This part of the report searches 14 crystals that contain oxygen for one with a mean nearest-neighbour distance of 2.2384 Å, within 0.0100 Å, and the mean nearest-neighbour distance of each candidate is calculated in turn with MACE-MPA-0 in MACE 0.3.16.

Each candidate is listed below together with its mean atomic mass, which was known in advance.

```
candidate                  mean atomic mass (u)
Mg2ZnCdO4 (P3m1)                           36.3
CuScO2 (P-6m2)                             35.1
YScNb2O8 (P2)                              37.3
KNaTeO3 (P3)                               39.6
Zr5C2O3 (R-3m)                             52.8
HfSnO3 (cubic perovskite)                  69.0
SrCaTi2O6 (I-42m)                          31.9
SrCdRuO4 (I4mm)                            52.2
Na2TiPbO4 (I-4m2)                          45.6
Si3SnO8 (C2/m)                             27.6
La2YAlO6 (P4/mmm)                          49.0
Hf4Ti2SiGeO16 (Pmmm)                       48.6
La2LuYO6 (P3m1)                            63.8
SrCaHf4Sn2O12 (I4/mmm)                     63.6
```

Previous results for crystals that contain oxygen reveal a tendency for a higher mean atomic mass to accompany a larger mean nearest-neighbour distance, and the candidates were chosen with this in mind. The search begins with La2YAlO6, for which the calculation gives 2.1224 Å. Since the result is too low, I chose a crystal with a higher mean atomic mass next, namely SrCaHf4Sn2O12 (63.6 u), and it gives 2.1926 Å. This is too low, so the next candidate should have a higher mean atomic mass: HfSnO3, with a mean atomic mass of 69.0 u, which gives 2.2427 Å. This is close enough to the target of 2.2384 Å, so this crystal is the one that was sought, found after three runs.